Calculations with MACE-MPA-0 in MACE are used to find the strain along [11-20] under uniaxial stress at which the mean nearest-neighbour distance of ErPt5 (P6/mmm) comes to 2.7386 Å, within 0.0010 Å. The available runs cover -2.4, -1.6, -0.8 and 0 % and nothing in between.

The first run, at 0 %, gives 2.7490 Å. It is known that stretching a crystal usually moves its atoms apart. With the current value too high, the search moves to -1.6 % and obtains 2.7295 Å. A linear estimate based on the last two runs lands at about -0.85 %, so the next run uses -0.8 %, the nearest available setting. It gives 2.7392 Å. The value meets the target of 2.7386 Å within the tolerance. The search is complete after three runs.